Using r2SCAN in GPAW, we calculate the band gap of 11 crystals of space group Cm that contain arsenic one at a time until one lies within 0.060 eV of 0.745 eV. Below, the candidates are listed with their known mean atomic mass.

```json
[
  {"candidate": "Al5Sb4As", "mean atomic mass (u)": 69.7},
  {"candidate": "Al6AsP5", "mean atomic mass (u)": 32.6},
  {"candidate": "TaNb3AsP3", "mean atomic mass (u)": 78.4},
  {"candidate": "Al3InSb3As", "mean atomic mass (u)": 79.5},
  {"candidate": "Al5Ga3Sb3As5", "mean atomic mass (u)": 67.7},
  {"candidate": "B2AsP", "mean atomic mass (u)": 31.9},
  {"candidate": "InB5Sb5As", "mean atomic mass (u)": 71.0},
  {"candidate": "WMoSbAsP2", "mean atomic mass (u)": 89.7},
  {"candidate": "GaIn2SbAs2", "mean atomic mass (u)": 95.2},
  {"candidate": "GaIn5Sb3As3", "mean atomic mass (u)": 102.8},
  {"candidate": "Al2Ga3Sb4As", "mean atomic mass (u)": 82.5}
]
```

Earlier results for crystals of space group Cm that contain arsenic suggest a rule. Those with a higher mean atomic mass mostly show a smaller band gap, and this steers the choice.

Starting with GaIn5Sb3As3, we get 0.000 eV. Since the value is below the target, the next choice is TaNb3AsP3, whose mean atomic mass is lower at 78.4 u. The result is 0.000 eV. The result falls short of the target. We pick a crystal with a lower mean atomic mass, Al5Ga3Sb3As5 at 67.7 u, and obtain 0.687 eV. With this result the target of 0.745 eV is met, and the search among the crystals is complete.